Density of KZrCuS3 (Cmcm) as a function of biaxial strain in the (100) plane

Target: density of KZrCuS3 (Cmcm) at 3.588 g/cm³ ± 0.007 g/cm³. Variable: biaxial strain in the (100) plane. Method CHGNet 0.3.0, program the chgnet package. Runs are available only at -1, 0, +1 and +2 %.

The first calculation, at -1 %, gives 3.688 g/cm³.

0 % was chosen next because stretching a crystal usually lowers its density and the value so far is too high. It gives 3.640 g/cm³.

A line through the last two results gives about +1.1 %. Nearest setting is +1 %, result 3.589 g/cm³.

That meets the tolerance. No further runs needed.

All runs described above, in the order they were made:

```
strain (%)  density (g/cm³)
-1                    3.688
0                     3.640
1                     3.589
```